### Setting the minimum direct gap of AlGa2N3 (P3m1) through the biaxial strain in the (10-10) plane

This section finds the biaxial strain in the (10-10) plane that gives AlGa2N3 (P3m1) a minimum direct gap of 3.55 eV. The tolerance is 0.02 eV. HSE06@PBE calculations in GPAW are used. Before these calculations, all structures had been relaxed with PBEsol. Runs are possible only at -1.6, -0.8, 0, +0.8 and +1.6 %.

We start at +1.6 %. The result is 3.39 eV.

The search started at an end of the range. That result is too low. The remaining settings all lie on one side. We run 0 % next and obtain 3.69 eV.

A straight line through the last two runs reaches the target at about +0.75 %. The nearest available setting is +0.8 %. It gives 3.54 eV.

The result meets the target of 3.55 eV within the tolerance. The search ends after three runs.

Table of all runs, in the order carried out:

| strain (%) | minimum direct gap (eV) |
|---|---|
| 1.6 | 3.39 |
| 0 | 3.69 |
| 0.8 | 3.54 |